**Which biaxial strain in the (0001) plane brings the longitudinal speed of sound of GaBSbAs (R3m) to a set value?**

You vary the biaxial strain in the (0001) plane for GaBSbAs (R3m) until its longitudinal speed of sound comes to 5.15 km/s within 0.01 km/s. The calculations run in Quantum ESPRESSO 7.5 with PBEsol. For this task, you pick your runs from 0, +0.8, +1.6 and +2.4 % and from nothing else.

You start at 0 % and obtain 5.32 km/s. The first value is too high, and the setting behind it already lies at the edge of the range. The remaining candidates all lie on one side, and +0.8 % comes next. It yields 5.25 km/s. From a linear estimate, the target lies at about +1.94 %. You run the nearest setting, +1.6 %, which gives 5.18 km/s. The last step went the right way but not far enough, so the next run goes further, to +2.4 %. It gives 5.11 km/s. No setting reaches the target of 5.15 km/s. The neighbouring settings +1.6 % and +2.4 % give results on either side of it, but neither lies within the tolerance. The closer one is +1.6 %, with 5.18 km/s. A straight line between the two results crosses the target at about +1.94 %.